Of 12 single layers that contain selenium, one was sought with an electron affinity of 4.98 eV, within 0.07 eV. The electron affinity was calculated candidate by candidate, using r2SCAN in GPAW. Geometry: relaxed with PBE+D3(BJ) prior to the calculations recorded here.

For each candidate the band gap had been calculated before. The table gives these values.

```json
[
  {"candidate": "GaSe", "band gap (eV)": 2.56},
  {"candidate": "Hf3Te2SeS3", "band gap (eV)": 0.39},
  {"candidate": "PtSe2", "band gap (eV)": 1.55},
  {"candidate": "HfSn3Se8", "band gap (eV)": 0.33},
  {"candidate": "Hf2TiSe6", "band gap (eV)": 0.32},
  {"candidate": "Bi2Se3", "band gap (eV)": 1.25},
  {"candidate": "SnSe2", "band gap (eV)": 1.05},
  {"candidate": "HfSe2", "band gap (eV)": 0.86},
  {"candidate": "Al2SeS", "band gap (eV)": 2.40},
  {"candidate": "MoSe2", "band gap (eV)": 1.64},
  {"candidate": "WSe2", "band gap (eV)": 1.79},
  {"candidate": "HfSnSe4", "band gap (eV)": 0.90}
]
```

Among single layers that contain selenium, a larger band gap had mostly gone with a smaller electron affinity in earlier results. The search was steered by this.

First candidate: PtSe2. Its electron affinity came out as 4.40 eV. Since the value was too low, the next candidate needed a smaller band gap. HfSnSe4, at 0.90 eV, was run and gave 5.19 eV. A linear estimate gave a band gap of about 1.07 eV for the target. Among the remaining crystals, SnSe2 (1.05 eV) came nearest. It gave 5.24 eV. The run on SnSe2 did not follow the rule of thumb and took the result away from the target. Other factors besides the band gap were at work. The search went on. To bring the value down toward the target, a larger band gap was tried: Bi2Se3, at 1.25 eV, which gave 4.93 eV. Its result lay within the tolerance, so this was the crystal looked for. The search ended after four runs.